**Thickness of a film with (010) faces required for a target band gap of MgZn2O3 (Imm2)**

Target: a band gap of 1.89 eV for MgZn2O3 (Imm2), within 0.02 eV, set by thickness of a film with (010) faces. Runs use PBEsol in VASP. The choice of setting is restricted to 4.8, 9.7, 14.5 and 19.4 Å.

The search begins at 19.4 Å, giving 1.48 eV. Since the first run, at an extreme setting, came out too low, only the settings on one side remain. Setting 9.7 Å follows and gives 1.73 eV. Moving further in the same direction, a run at 4.8 Å gives 1.89 eV. This meets the target within the tolerance, and no further runs are needed.